Si (diamond) and biaxial strain in the (111) plane: a step-by-step search for a wanted strain normal to the plane

Suppose we want the strain normal to the plane of Si (diamond) to be -0.54 %, within 0.09 %. At which biaxial strain in the (111) plane does this happen? We find out through calculations with PET-OMat-S, run in UPET 0.3.1. Only -2.4, -1.2, +1.2 and +2.4 % are available as settings for the runs, and any answer must be chosen from among them.

The first run is made at +2.4 % and gives a value of -0.88 %.
Because the current value is too low, we need to push it the other way. Here a basic physical fact helps: a crystal that is stretched in a plane usually gets thinner across it. Following it, we choose +1.2 % and obtain -0.48 %.
That result is close enough to the target, -0.54 %, and the search ends after two runs.